The aim is to find the share of Ge replaced by Ti at which GeO2 (rutile) has a density of 5.1 g/cm³, to within 0.1 g/cm³. Calculations use rigid-ion Morse in LAMMPS 22 Jul 2025. The available settings are 0, 25, 50, 75 and 100 %. No other settings can be run.

First run: 0 %, giving 6.2 g/cm³. The search started at an end of the range. That result is too high. The remaining settings all lie on one side. We run 25 % next and obtain 5.6 g/cm³.

From a straight line through the last two points, the target lies at about 46 %. The run at 50 % gives 5.1 g/cm³. The target is met within the tolerance, and the search is complete.